At which strain along [0001] under uniaxial stress does the density of TiCo6SiGe5 (P6mm) come to 8.254 g/cm³, within 0.005 g/cm³? This question is answered here with PBEsol calculations in VASP. Only the settings -1.5, -0.75, 0, +0.75 and +1.5 % were available for the runs.

Starting at +0.75 %, the calculation returns 8.203 g/cm³.

Physics gives a clear hint here: stretching a crystal usually lowers its density. With the value too low, the next setting to try was -0.75 %, and it produced 8.253 g/cm³. This meets the target of 8.254 g/cm³ within the tolerance, which brought the search to an end.